**Control of the volume per atom of PdPtSi2 (Pmn2_1) by the biaxial strain in the (001) plane**

The volume per atom of PdPtSi2 (Pmn2_1) should reach 14.79 Å³, within 0.02 Å³. The biaxial strain in the (001) plane needed for this is found from PBE calculations in CP2K. Calculations are available only at the following settings: -3, -2, -1 and 0 %.

At 0 %, the first run yields 15.26 Å³. The value so far is too high. Since stretching a crystal usually gives it more volume, the next run uses -1 %, which gives 15.10 Å³.

A straight line through the last two runs reaches the target at about -2.9 %. The nearest available setting, -3 %, gives 14.80 Å³. With this value inside the tolerance, the search is complete after three runs.